### Matching a target transverse speed of sound within a set of crystals of space group R3

Using MACE-MPA-0 in MACE 0.3.16, we went through 14 crystals of space group R3 one candidate at a time, looking for one with a transverse speed of sound of 2.5 km/s, within 0.1 km/s. We start from the mean nearest-neighbour distance values of the candidates, which earlier calculations have already provided.

```
candidate,mean nearest-neighbour distance (Å)
Gd2AlGaO6,2.015
K2NbBiO6,2.173
Al3GaS6,2.394
Al3GaSe6,2.529
InFeBi2O6,2.126
Os4GeSn3,2.538
AlGa2InO6,1.948
Ni8Si7Ge,2.364
LuAl2GaO6,1.930
Mg2HfSnO6,2.056
VIn3O6,2.097
Y3AlO6,2.054
AlFeBi2O6,2.023
Mg2HfGeO6,1.977
```

We are guided by earlier results for crystals of space group R3, in which a larger mean nearest-neighbour distance mostly came with a lower transverse speed of sound. Calculating InFeBi2O6 first, we find a transverse speed of sound of 2.2 km/s. The result falls short of the target, which points to a smaller mean nearest-neighbour distance. We therefore take AlFeBi2O6 (2.023 Å) and obtain 2.5 km/s. This is within the tolerance of the target value, so this crystal is the one we were looking for, found after two runs.